### Setting biaxial strain in the (001) plane to obtain a target strain normal to the plane for Ge6Te5Se (Cm)

The aim was to find the biaxial strain in the (001) plane at which the strain normal to the plane of Ge6Te5Se (Cm) reached -1.77 %, within 0.20 %. Calculations with PET-OMat-S in UPET were used to answer this. The workflow allowed runs at -2, -1, +1 and +2 % and at no other settings.

The first run, at -2 %, gave 1.88 %. The run left the value too high. As a crystal that is stretched in a plane usually gets thinner across it, the setting was moved to -1 %, and the result was 0.89 %. A linear estimate from the last two runs put the target at about +1.7 %, so the next run was made at the nearest available setting, +2 %. It gave -1.74 %. This was within the tolerance of the target, and the search ended after three runs.